Which biaxial strain in the (001) plane gives KTaO3 (cubic perovskite) a volume per atom of 12.42 Å³, within 0.03 Å³? Runs with PET-OMat-S in UPET 0.3.1 settle it. Runs are possible only at the following settings: -3, -2, -1 and 0 %.

First run: 0 %, result 13.06 Å³.

So far the result is too high. Because stretching a crystal usually gives it more volume, the search moves to -2 %, which gives 12.64 Å³.

The last two results, joined by a straight line, hit the target at about -3.0 %. A run at -3 %, the nearest setting, gives 12.43 Å³.

This meets the target of 12.42 Å³ within the tolerance, and the search ends after three runs.